Problem: at which share of Sr replaced by Ba does the density of NaSrP (P-62m) reach 3.9 g/cm³, to within 0.1 g/cm³? This is answered by calculations with PBEsol in the unnamed plane-wave code. Calculations can only be run at the following settings: 0, 33.3, 66.7 and 100 %.

Run 1 at 0 %: 3.2 g/cm³.

Since the first run was already at an end of the range and came out too low, all remaining settings lie on one side. 33.3 % is next and gives 3.4 g/cm³.

Not far enough yet. Going on to 100 % gives 3.9 g/cm³.

That lies within the tolerance, and the search is complete after three runs.